This section traces a search for the strain along [11-20] under uniaxial stress at which the band gap of InP (wurtzite) equals 0.541 eV, within 0.005 eV, based on PBEsol calculations performed in VASP. No settings other than -2.4, -1.6, -0.8 and 0 % were considered in the runs.

The first run, at -0.8 %, gives 0.607 eV.

The value lies above the target. Since one run alone cannot show the direction, we try -2.4 % next and obtain 0.541 eV. This meets the target of 0.541 eV within the tolerance, which concludes the search after two runs.